Among 9 crystals that contain sulfur, which one has a volume per atom of 20.042 Å³, to within 0.600 Å³? Candidates are calculated one after the other with PET-MAD-S 1.6 in UPET.

The following table lists the candidates and their known mean atomic mass.

```
candidate,mean atomic mass (u)
AlGaTeS2 (Cc),57.7
SnPbSeS (R3m),109.2
Ba2SeS3 (P1),75.0
Hf2SN (P4/mmm),100.8
RbLiS (P4/nmm),41.5
Zn3Cd5Se4S4 (Cm),75.1
AlCu2BS4 (I-4),36.6
Cd5Te4S (R3m),110.5
CuS (P6_3/mmc),47.8
```

For crystals that contain sulfur, previous results indicate that the volume per atom is mostly larger where the mean atomic mass is higher. The next candidate is chosen on this basis. Starting with Hf2SN, the result obtained is 14.273 Å³. The value lies below the target. The search therefore moves to Cd5Te4S, whose mean atomic mass of 110.5 u is higher, and obtains 33.108 Å³. A linear estimate from the two most recent results puts the target near a mean atomic mass of 103.8 u. The nearest remaining candidate is SnPbSeS (109.2 u), which yields 27.105 Å³. No candidate remains to be evaluated within the expected interval. The results obtained and the selection rule place the mean atomic mass of the wanted crystal between 100.8 u and 109.2 u, and no untried candidate lies there. The nearest value found was 14.273 Å³, for Hf2SN.